# Minimum direct gap of MoS2 (single layer) as a function of biaxial strain in its plane

Which biaxial strain in its plane gives MoS2 (single layer) a minimum direct gap of 2.328 eV, within 0.030 eV? Runs with HSE06@PBE in GPAW 26.7.0 settle it. The crystal structures were relaxed beforehand with PBE. The available settings are -2.4, -1.2, 0, +1.2 and +2.4 %, and no others can be run.

At 0 % the result is 2.178 eV. This falls short of the target. To find the direction, a second run is made at +2.4 %. The result is 1.878 eV.

A straight line through the last two runs reaches the target at about −1.2 %. The nearest available setting is −1.2 %, which gives 2.347 eV. This meets the target of 2.328 eV within the tolerance, and the search ends after three runs.